## Finding a crystal with a given lattice parameter a among crystals of space group Fm-3m that contain oxygen

Task: among 13 crystals of space group Fm-3m that contain oxygen, find one with a lattice parameter a of 8.44 Å, within 0.03 Å. Each candidate is calculated in turn with PBEsol in VASP. The table below gives the known mean atomic mass of each candidate.

```json
[
  {"candidate": "BaCaSn2O6", "mean atomic mass (u)": 51.08},
  {"candidate": "La2CrNiO6", "mean atomic mass (u)": 48.45},
  {"candidate": "Sr2FeSO6", "mean atomic mass (u)": 35.91},
  {"candidate": "Ba2ZrPdO6", "mean atomic mass (u)": 56.83},
  {"candidate": "Sr2HfSiO6", "mean atomic mass (u)": 47.78},
  {"candidate": "Ba6GeO8", "mean atomic mass (u)": 68.31},
  {"candidate": "Ca2NbAlO6", "mean atomic mass (u)": 29.60},
  {"candidate": "NaTiTa2O6", "mean atomic mass (u)": 52.88},
  {"candidate": "La2HfZnO6", "mean atomic mass (u)": 61.77},
  {"candidate": "Ba2TaSnO6", "mean atomic mass (u)": 67.03},
  {"candidate": "K2TaPO6", "mean atomic mass (u)": 38.61},
  {"candidate": "TiAlBi2O6", "mean atomic mass (u)": 58.88},
  {"candidate": "Mg2ZrHfO6", "mean atomic mass (u)": 41.43}
]
```

We choose by mean atomic mass. For crystals of space group Fm-3m that contain oxygen, a higher mean atomic mass has mostly gone with a larger lattice parameter a.

First candidate: Sr2HfSiO6. Result: 7.72 Å. Too low. Next is TiAlBi2O6, whose mean atomic mass is higher (58.88 u). The result is 7.69 Å. This is further from the target, not closer. So the mean atomic mass is not the only factor. We go on with the search after TiAlBi2O6. Since the value is too low, we try Ba6GeO8, which has a higher mean atomic mass (68.31 u). Result: 10.58 Å. From the last two results, a straight line points to a mean atomic mass near 61.33 u. La2HfZnO6 is nearest among the rest, at 61.77 u. It gives 8.02 Å. Draw a straight line through the last two results. It meets the target at a mean atomic mass of about 62.84 u. So we try Ba2TaSnO6, whose mean atomic mass is 67.03 u. It gives 8.42 Å. This is the crystal we were looking for.